The question is at which biaxial strain in the (111) plane the mean nearest-neighbour distance of MnSi (P2_13) reaches 2.2880 Å, within 0.0010 Å. I answered it with PBE calculations in VASP 6.6.1. Runs are only possible at 0, +1, +2 and +3 %, so I'll stick to those.

At 0 % the first calculation gives 2.2792 Å. At this point the value is too low. Since stretching a crystal usually moves its atoms apart, I moved to +2 %, which gave 2.2980 Å. Fitting a straight line to the last two points puts the target near +0.9 %, so I ran the closest available setting, +1 %, and got 2.2883 Å. That meets the target within the tolerance, after three runs.